The lattice parameter c of YB2 (P6/mmm) as a function of pressure

I now ask what pressure brings the lattice parameter c of YB2 (P6/mmm) to 3.800 Å, allowing a tolerance of 0.005 Å. To find out, I carried out a series of r2SCAN calculations in VASP. Calculations are available only at the following settings: 0, 4, 8 and 12 GPa.

At 0 GPa, the starting point, the result is 3.863 Å. The value so far is too high. Since pressure usually shortens the lattice parameters, I move to 8 GPa, which gives 3.809 Å. The direction was right, the distance too small. Going on to 12 GPa, I find 3.786 Å. I have to conclude that none of the available settings is within the tolerance. The results for the neighbours 8 GPa and 12 GPa bracket the target of 3.800 Å. Of these, 8 GPa comes closest, giving 3.809 Å. A straight line through the two results would meet the target at roughly 9.6 GPa.

Every run mentioned above is listed in the next table, in the sequence in which I carried them out.

| pressure (GPa) | c (Å) |
|---|---|
| 0 | 3.863 |
| 8 | 3.809 |
| 12 | 3.786 |